I looked for the strain along [11-20] under uniaxial stress that brings the volume per atom of YHSe (P-6m2) to 15.63 Å³, within 0.02 Å³, using LDA in CP2K and trying one setting after another. The settings open to us are -2.4, -1.2, 0, +1.2 and +2.4 %, and no other values can be run.

The first run, at 0 %, gave 15.53 Å³. The value so far was too low, and since stretching a crystal usually gives it more volume, the next setting had to lie on the side that corrects this. I chose +1.2 %, which gave 15.64 Å³. Since this lies within the tolerance, the search was complete after two runs.